Finding a crystal with a chosen mean nearest-neighbour distance among crystals that contain lead

The question in this section is which of 11 crystals that contain lead has a mean nearest-neighbour distance of 2.362 Å, to within 0.030 Å. The mean nearest-neighbour distance was calculated one candidate at a time with MACE-MPA-0 in MACE. The mean atomic mass of each candidate is already known and is listed in the table below.

```
candidate        structure  mean atomic mass (u)
BaSn2PbO6             Pmm2                  67.8
Ta2Sn2Pb4O13          Imm2                  77.9
SrPb3O4               I4mm                  96.7
Si5Pb                 P3m1                  57.9
SnPbSeS               Pmm2                 109.2
MgPt6PbO8             Pm-3                  95.6
Pb2SeS                P3m1                 131.4
Si11Pb                P3m1                  43.0
Mg2Pb         antifluorite                  85.3
GePb2C               P-4m2                 124.8
BaMnPbSb              Imm2                 130.3
```

In earlier results for crystals that contain lead, the mean atomic mass and the mean nearest-neighbour distance mostly rise together, with a higher mean atomic mass going with a larger mean nearest-neighbour distance, and this guided the choice. First, GePb2C was calculated, and the result is 2.464 Å. The value is above the target, so the next candidate has a lower mean atomic mass. This is SnPbSeS (109.2 u), which gives 2.896 Å. Contrary to the rule of thumb, SnPbSeS is further from the target, so other factors besides the mean atomic mass must play a part. The search continues. Since the result is too high, I moved to Si5Pb, whose mean atomic mass is lower at 57.9 u, and this gives 2.419 Å. Based on a straight line through the last two results, the mean atomic mass needed is about 51.8 u. The closest remaining candidate is Si11Pb (43.0 u), giving 2.391 Å. This is within the tolerance, so this crystal is the one that was being looked for.